Which share of Mo replaced by Ta gives WMo4 (C2/m) a lattice parameter a of 13.025 Å, within 0.003 Å? Calculations with r2SCAN in the unnamed plane-wave code settle this. The workflow accepts only 0, 3.57, 6.25 and 12.5 % as settings, so the answer has to come from this list.

The first run, at 3.57 %, gives 13.013 Å. The value is too low. With only one run we cannot tell the direction, so a second run at 6.25 % follows and gives 13.024 Å. That is within the tolerance, so no further runs are needed.